## Choosing from crystals of space group Imm2 by transverse speed of sound

The target is a transverse speed of sound of 0.960 km/s, within 0.100 km/s, among 13 crystals of space group Imm2. Each candidate's transverse speed of sound is calculated in turn with PBEsol in the unnamed plane-wave code.

For each candidate, the volume per atom is known from previous calculations:

\begin{tabular}{lr}
\hline
candidate & volume per atom (Å³) \\
\hline
Li3CoNi5Ge3 & 10.9 \\
Zn3TeSeS & 23.0 \\
TiTaWC3 & 10.3 \\
MgHg2S3 & 24.3 \\
ZnSiO3 & 8.7 \\
Al2In3P5 & 23.2 \\
Al5SbAs2P2 & 23.0 \\
Hg3TeSeS & 29.4 \\
Cd3TeSeS & 28.8 \\
Si5Ge7Sn2 & 23.1 \\
BeHg2S3 & 20.9 \\
Zn4BeTe2Se3 & 23.3 \\
In2AuSb3 & 32.5 \\
\hline
\end{tabular}

Earlier results for crystals of space group Imm2 show that those with a larger volume per atom mostly have a lower transverse speed of sound. I used this to choose the candidates. First candidate: Hg3TeSeS, giving 1.309 km/s. Above the target. In2AuSb3 has a larger volume per atom, 32.5 Å³, and gives 0.974 km/s. This is the crystal I was looking for, so the search ends here.